To find the pressure at which the melting point of Ru (hcp) comes to 2796.7 K within 9.0 K, we ran PBEsol calculations in VASP. Melting points come from a machine-learned potential, with a correction to PBEsol. Calculations could be set up at 0, 2, 4 and 6 GPa and at no other settings.

At 6 GPa, the first calculation gave 2925.7 K.
After the first run at the end of the range gave too high a value, the only settings left were on one side of it. We ran 2 GPa next. The result was 2795.5 K.
The value was within the tolerance, so we stopped after two runs.